Finding the pressure that gives Hf4WSi5 (R-3m) a chosen mean nearest-neighbour distance

We want the mean nearest-neighbour distance of Hf4WSi5 (R-3m) to come to 2.585 Å, give or take 0.003 Å, by changing the pressure. Each run is a calculation with r2SCAN in VASP. Only the following settings are available for runs: 0, 3, 6, 9 and 12 GPa.

A first calculation at 0 GPa yields 2.620 Å.

Our current result is too high. We know that pressure usually brings the atoms closer together, and this tells us to move to 3 GPa. There the value is 2.602 Å.

Drawing a straight line through the last two results, we expect the target near 5.8 GPa. We run at 6 GPa, the closest setting available, and obtain 2.585 Å.

This result is close enough to the target of 2.585 Å, and we stop here after three runs.